The question here is which of 10 crystals that contain phosphorus reaches a band gap of 1.36 eV, within 0.06 eV. Candidates are calculated one after the other with PBE, using GPAW. The geometries were not relaxed with the method used for the values here, but with PBEsol. The table below lists the mean atomic mass of each candidate, which was known before the search began.

| candidate | mean atomic mass (u) |
|---|---|
| Al3GaAsP3 (Amm2) | 39.81 |
| Ga4Sb3P (Cm) | 84.39 |
| Al4Sb3P (Amm2) | 63.02 |
| Al3In3SbAs3P2 (P31m) | 69.49 |
| Mn4Pb4As3P (Pmm2) | 108.69 |
| LaCo2P2 (I4/mmm) | 63.74 |
| SiAsPO7 (P2_1) | 24.60 |
| Al3Ga3InP7 (Cm) | 44.41 |
| Ga3In3Sb2P4 (P3m1) | 76.75 |
| In2PN (Pmn2_1) | 68.66 |

Within crystals that contain phosphorus, previous results show an opposite trend between the two properties: as the mean atomic mass increases, the band gap mostly decreases. The next candidate is chosen with this in mind.

1. Mn4Pb4As3P is calculated first, with a result of 0.00 eV.
2. That is below the target. The next candidate therefore has a lower mean atomic mass: Ga3In3Sb2P4, at 76.75 u, which gives 0.00 eV.
3. Too low, so the next choice is Al3GaAsP3, whose mean atomic mass is lower (39.81 u). The result is 1.32 eV.

It matches the target of 1.36 eV, so the search ends here.